At what pressure does the volume per atom of NaAuTe4 (P2/c) reach 30.30 Å³, to within 0.40 Å³? We answer this with calculations using r2SCAN in VASP. Calculations are possible at 0, 2, 4 and 8 GPa, but not at any setting in between.

The first calculation is made at 4 GPa and gives 28.65 Å³.

The value so far is too low. Since pressure lowers the volume per atom, the next setting should be 0 GPa, which gives 33.45 Å³.

A straight line through the last two runs reaches the target at about 2.6 GPa. The nearest available setting is 2 GPa, which gives 30.47 Å³.

That is within the tolerance, so the search finishes after three runs.